The aim is to find the pressure at which FeSi (P2_13) has a lattice parameter a of 4.364 Å (tolerance 0.002 Å). Calculations were run with PET-OMAD-S in UPET. The available settings are limited to 0, 1.5, 3, 4.5 and 6 GPa.

Starting at 0 GPa, the value obtained is 4.402 Å. It is known that pressure usually shortens the lattice parameters. As the value at this point was too high, 3 GPa was chosen next and returned 4.382 Å. Drawing a straight line through the last two results puts the target near 5.7 GPa. At 6 GPa, the nearest setting available, the value is 4.364 Å. With 4.364 Å at 6 GPa, the condition is satisfied and the search ends after three runs.